This section seeks the biaxial strain in the (0001) plane for which ZnGeN2 (R-3m) attains a mean nearest-neighbour distance of 2.0627 Å, allowing a deviation of 0.0030 Å. The mean nearest-neighbour distance is calculated with PET-MAD-S 1.6+D3(BJ) using UPET 0.3.1. Runs were possible at -3.6, -2.4, -1.2 and 0 % only, and the discussion below is confined to these settings.

The first calculation, at 0 %, gives 2.0689 Å.

At -2.4 %, the calculation gives 2.0420 Å. This setting was selected because the preceding value was too high and because stretching a crystal usually moves its atoms apart.

The results at -2.4 % and 0 % lie on either side of the target. Accordingly, -1.2 % is calculated next, giving 2.0554 Å.

A linear interpolation between the results for -1.2 % and 0 % suggests that the target of 2.0627 Å would be reached at approximately -0.6 %. These two settings are neighbours, however, and neither yields a result within the tolerance, so the search ends without a match. The closer of them is 0 %, with 2.0689 Å.